# A search among crystals that contain cadmium for a given band gap: progress report

The question is which of 10 crystals that contain cadmium has a band gap of 0.72 eV, within 0.10 eV. We calculate the band gap with HSE03 in VASP 6.6.1, one candidate at a time. The crystal structures were relaxed beforehand with r2SCAN, a different method from the one used for these values. The mean atomic mass is already known for each candidate and is listed in the table below.

```
candidate     structure  mean atomic mass (u)
CdCo2O4            Pmmn                    42
CdAs2            I4_122                    87
Mg4CdSe2S3          R3m                    46
CdHgAs4          P222_1                   102
MgIn4CdS8         F-43m                    61
CdTe          rock salt                   120
CdZnS2           Pmn2_1                    60
CdPbTe2             R3m                   144
Cd4TeSe2S            Cm                    96
CdS         zinc blende                    72
```

Within crystals that contain cadmium, earlier results link a higher mean atomic mass to a smaller band gap in most cases. This relation shapes the choice of candidates. Our first calculation was for CdHgAs4. Its band gap is 0.00 eV. Since the value is too low, we picked CdAs2, which has a lower mean atomic mass of 87 u. The result is 0.78 eV. The result lies close enough to 0.72 eV, which makes this crystal the one we wanted. The search ended after two runs.